# Setting the density of Ta2O5 (I4/mmm) through the choice of pressure

For Ta2O5 (I4/mmm), the pressure giving a density of 5.719 g/cm³ within 0.050 g/cm³ is located with PBEsol calculations in Quantum ESPRESSO. Calculations are available only at 0, 5, 10 and 20 GPa.

At 20 GPa, the first run yields 6.547 g/cm³. Because pressure raises the density, a value that is too high calls for 5 GPa. This gives 5.740 g/cm³. This meets the target within tolerance, which ends the search.